Finding the strain along [010] under uniaxial stress that gives Cd8Te5Se3 (Pm) a chosen minimum direct gap

Here we search for one setting. What strain along [010] under uniaxial stress brings the minimum direct gap of Cd8Te5Se3 (Pm) to 0.878 eV? We accept any result within 0.010 eV. The runs use VASP with HSE03. Before these calculations, each structure was relaxed with r2SCAN. Our choice is limited to -3.6, -2.4, -1.2 and 0 %. Any other setting is outside what we can compute.

The first run is at 0 %. It gives 0.952 eV.
The first run sat at the edge of the available settings. Its result was too high, so every remaining candidate lies on one side. We try -2.4 % and get 0.847 eV.
Fit a straight line to the last two points. The target falls at roughly -1.7 %. So we run at -1.2 %, the nearest setting. We get 0.903 eV.
So the available settings are not fine enough. The target of 0.878 eV falls between the results for -2.4 % and -1.2 %, two neighbours, and both miss. The closer result is for -1.2 %: 0.903 eV. A linear estimate places the target at about -1.7 %.